We calculate the mean nearest-neighbour distance of 10 crystals that contain caesium one by one with revPBE+D3(BJ) in SIESTA until one reaches 3.31 Å within 0.02 Å.

Below, we list the mean atomic mass of each candidate, available before the search.

```
candidate                   mean atomic mass (u)
Cs2IBrO6 (Cm)                              56.86
Cs2SnPbI6 (P4/mmm)                        135.31
Cs2SnPbI4Br2 (Pmmm)                       125.91
Cs2SnPbBr6 (P4/mmm)                       107.12
Cs2AgSbCl6 (Fm-3m)                         70.81
CsCdCl3 (cubic perovskite)                 70.33
CsPbI2Br (P4/mmm)                         134.76
CsGeI3 (P4/mbm)                           117.25
CsPbI2Br (Pmmm)                           134.76
Cs2O (R-3m)                                93.94
```

The search relies on earlier results for crystals that contain caesium, in which a higher mean atomic mass mostly comes with a larger mean nearest-neighbour distance.

The first candidate is Cs2O, and its mean nearest-neighbour distance comes out at 2.86 Å.

The result is too low, so we move to a crystal with a higher mean atomic mass: Cs2SnPbI4Br2, with 125.91 u. It gives 3.28 Å.

To bring the value up, we take CsPbI2Br (P4/mmm), a crystal with a higher mean atomic mass of 134.76 u. The result is 3.30 Å.

After three runs, CsPbI2Br (P4/mmm) gives 3.30 Å and meets the target.